For Fe5B2P (I4/mcm), we search for the biaxial strain in the (001) plane that yields a net spin moment per atom of 1.024 μB within 0.007 μB, running PBEsol calculations in VASP 6.6.1. Runs are available at 0, +1.5, +3 and +4.5 % and at no other settings.

The first run, at 0 %, gives 0.956 μB. The initial run, at the extreme setting, undershoots. Since nothing lies further out, the search continues inward with +3 %, which returns 1.038 μB.

With the target enclosed by 0 % and +3 %, the search moves to +1.5 % in between and finds 1.003 μB. Neither +1.5 % nor +3 % brings the result within the tolerance, although the target of 1.024 μB lies between their values. The search therefore reports +3 % as the closest, with 1.038 μB, and estimates from a straight line between the two that the target lies at about +2.4 %.